Target width of the top valence band of CeO2 (CdI2 type) and the pressure that yields it

Calculations with PBE+D3(BJ) in the unnamed plane-wave code determine at which pressure the width of the top valence band of CeO2 (CdI2 type) comes to 0.88 eV within 0.04 eV. The available settings are limited to -1, 0, 0.3, 0.7, 1.5, 3, 5, 7.5 and 10 GPa.

The search begins at 7.5 GPa, which gives 1.00 eV. The value exceeds the target. To find the direction, we run a second calculation at 5 GPa, which gives 0.87 eV. This satisfies the tolerance, and the search concludes.